Using VASP with PBEsol, the search determines the share of Bi replaced by Y at which the volume per atom of BiSe (rock salt) equals 24.733 Å³, within a tolerance of 0.200 Å³. No runs can be made between the listed settings, which are 0, 25, 50, 75 and 100 %.

A first calculation at 0 % yields 27.867 Å³. With the starting setting at the edge of what is available and its result above the target, the search can only proceed in one direction. It moves to 50 %, where the calculation returns 25.978 Å³. A linear estimate based on the last two runs gives about 83 %, and the run at the nearest available setting, 75 %, results in 24.644 Å³. Since the result falls inside the tolerance, the search is complete after three runs.